At which thickness of a film with (10-10) faces does CuAuSb2 (P-3m1) have a surface energy of 0.51 J/m²? We accept a deviation of 0.01 J/m². The calculations use PET-OMAD-S in UPET. Only the settings 3.7, 7.4, 11.1 and 14.9 Å can be used for the runs.

First we calculate at 14.9 Å. This gives 0.54 J/m². The first run used the setting at one end of the range, and its value is too high. Only settings on one side are left. The next run uses 11.1 Å. It gives 0.51 J/m². We are close enough to 0.51 J/m² now, so we stop. In total we made two runs.